Search over biaxial strain in the (100) plane for a target density in TiGeO4 (Cmmm)

The aim is to find the biaxial strain in the (100) plane at which the density of TiGeO4 (Cmmm) reaches 5.00 g/cm³, within 0.02 g/cm³. This is determined by calculations with PET-MAD-S 1.6 in UPET 0.3.1. No settings other than -2, -1, 0, +1 and +2 % are accessible in the calculations.

The first run, at -2 %, gave 5.34 g/cm³. As the result is too high and stretching a crystal usually lowers its density, the search was moved accordingly. With -1 %, 5.25 g/cm³ was obtained.

From a straight line through the last two points, the target is expected at approximately +1.8 %, so the nearest available setting, +2 %, was used next, giving 5.01 g/cm³. This lies within the tolerance, and the search was completed.

The following table collects every run described in this section, ordered as they were made.

| strain (%) | density (g/cm³) |
|---|---|
| -2 | 5.34 |
| -1 | 5.25 |
| 2 | 5.01 |